Goal: among 12 films that contain niobium, one with a density of states near the Fermi level of 0.940 states/eV per atom, within 0.020 states/eV per atom. I run r2SCAN in the unnamed plane-wave code on the candidates one after the other. The mean nearest-neighbour distance for every candidate is known from previous runs. Here they are:

\begin{tabular}{lrrr}
\hline
candidate & crystal structure & film & mean nearest-neighbour distance (Å) \\
\hline
Nb4O5(001) & P4\_2/nmc & 9.6 Å & 2.05 \\
Nb2V2CN3(100) & Imm2 & 7.2 Å & 2.03 \\
TiNbCN(11-20) & R3m & 4.6 Å & 2.08 \\
TaNbAsP(100) & Imm2 & 8.4 Å & 2.49 \\
TiNbSi4(110) & F222 & 6.2 Å & 2.44 \\
NbPt8(001) & I4/mmm & 3.9 Å & 2.63 \\
NbB2(10-11) & P6/mmm & 4.2 Å & 1.91 \\
Zr3Hf4NbSi8(001) & – & 12 Å, Nb at the surface & 2.54 \\
Nb2W(001) & I4/mmm & 14.6 Å & 2.76 \\
NbAl5Ni2(100) & I4/mmm & 7.9 Å & 2.47 \\
NbWO4(100) & Cmmm & 10.5 Å & 1.96 \\
Ta4Nb2SiC5(100) & – & 10 Å, Nb at the surface & 2.16 \\
\hline
\end{tabular}

Among films that contain niobium, a larger mean nearest-neighbour distance has mostly gone with a higher density of states near the Fermi level in earlier results, so I let that guide the choice.

1. I started with NbWO4(100) and got 0.454 states/eV per atom.
2. The result is below the target, so I picked NbPt8(001), with a larger mean nearest-neighbour distance of 2.63 Å. Result: 0.931 states/eV per atom.

Good enough: this crystal meets the target, and it took two runs.